Screening crystals that contain tantalum by shear modulus

Which of 12 crystals that contain tantalum has a shear modulus of 72.97 GPa, within 3.00 GPa? The shear modulus is calculated with MACE-MPA-0 in MACE, one candidate at a time.

Each candidate's volume per atom is available from earlier work, summarised here:

| candidate | structure | volume per atom (Å³) |
|---|---|---|
| TiTaNi2Si4 | P2/m | 13.589 |
| Hf3Ta5N8 | Amm2 | 10.986 |
| TaAl2Rh | P4/mmm | 15.186 |
| NaTa2BiO6 | Fm-3m | 13.086 |
| TiTaCo5Ru | Pmm2 | 12.403 |
| TiTaN2 | Amm2 | 10.342 |
| TiTaAl2 | Pmmm | 16.304 |
| Ta3Co2WMo3 | R3 | 15.501 |
| TiTaGe2 | R-3m | 17.305 |
| Li2TaPO6 | R3 | 9.194 |
| TaNbCN | P-6 | 11.817 |
| HfTa3C2 | P6_3/mmc | 14.261 |

In earlier results for crystals that contain tantalum, a lower shear modulus mostly came with a larger volume per atom, so the volume per atom serves as a guide. First up is Li2TaPO6, which gives 120.70 GPa. Too high, so the next pick has a larger volume per atom. That is TiTaCo5Ru, at 12.403 Å³, and it comes out at 91.32 GPa. By a straight line through the two latest points, the target corresponds to a volume per atom of about 14.407 Å³. We pick HfTa3C2, at 14.261 Å³, and get 58.27 GPa. A straight line through the last two results puts the target at a volume per atom of about 13.435 Å³. Of the crystals left, TiTaNi2Si4 comes nearest, at 13.589 Å³, and gives 69.73 GPa. The last two results, taken on a straight line, suggest a volume per atom of roughly 13.399 Å³. Nearest to that among the rest is NaTa2BiO6 (13.086 Å³), giving 71.84 GPa. This crystal fits the target, and the search ends here.